# The pressure needed for a given density of CoPd3Si2Ge2 (Pm)

For CoPd3Si2Ge2 (Pm), the task is to find the pressure at which the density comes to 8.21 g/cm³, give or take 0.02 g/cm³. The runs were done with optB88-vdW in CP2K. Since the calculations can only be done at 0, 3, 6 and 9 GPa, the question really comes down to which of these settings gets closest.

A first run at 0 GPa gives 7.87 g/cm³. The current result is too low, and pressure raises the density. Putting those two together, the next setting to try was 6 GPa. It gave 8.20 g/cm³. This result is within the tolerance, which ends the search.